A bulk modulus of 272.5 GPa, within 9.0 GPa, is sought among 13 crystals of space group I4mm. For this purpose, the candidates are calculated individually with MACE at the MACE-MPA-0 level. The volume per atom of each candidate, known from earlier calculations, is listed in the following table.

| candidate | volume per atom (Å³) |
|---|---|
| Hf2Ta3Nb2C7 | 11.6 |
| HfMoGe | 17.5 |
| Ta2VSiC2 | 13.1 |
| Rb6PbO5 | 22.5 |
| ZrTi3TaN5 | 10.5 |
| Hf2TiC2N | 11.5 |
| ZrNbPb2O6 | 14.8 |
| BaSrIrO4 | 15.1 |
| Au6Pt6WMo3 | 16.7 |
| HfTaNbN3 | 11.3 |
| Al2NiCuRu | 13.0 |
| CoNiRu | 12.0 |
| Al3CuRu | 13.6 |

For crystals of space group I4mm, a larger volume per atom has been found in earlier results to go mostly with a lower bulk modulus, and the selection was guided accordingly. A first calculation is performed for HfTaNbN3 and yields a bulk modulus of 331.5 GPa. A crystal with a larger volume per atom is required because the result lies above the target. Al3CuRu, with a volume per atom of 13.6 Å³, is calculated next and gives 154.6 GPa. From a linear estimate, a volume per atom of about 12.1 Å³ is expected to give the target. The calculation is therefore performed for CoNiRu (12.0 Å³), the closest remaining candidate, giving 227.1 GPa. Since the value is too low, the search moves to a smaller volume per atom. For Hf2TiC2N, with 11.5 Å³, 275.0 GPa is obtained. This is within the tolerance of the target, 272.5 GPa, and this crystal is therefore identified as the one sought. The search ended after four runs.